For KLiSe (P4/nmm), the aim is a volume per atom of 20.6 Å³ within 0.1 Å³. The pressure is varied, and each setting is calculated with PET-OMat-S+D3(BJ) in UPET. We were able to run the calculations at 0, 1.5, 3 and 4.5 GPa, and at no other settings.

A first calculation at 0 GPa gives a value of 23.3 Å³. Because pressure lowers the volume per atom, a result that is too high tells us which side of the range to try next. We therefore choose 1.5 GPa and obtain 22.2 Å³. Based on a linear estimate through the last two runs, the target should lie at about 3.7 GPa. At 3 GPa, the nearest available setting, the result is 21.3 Å³. From a straight line through the latest two values, the target falls at roughly 4.2 GPa. Running the nearest setting, 4.5 GPa, gives 20.6 Å³. The search is therefore complete after four runs.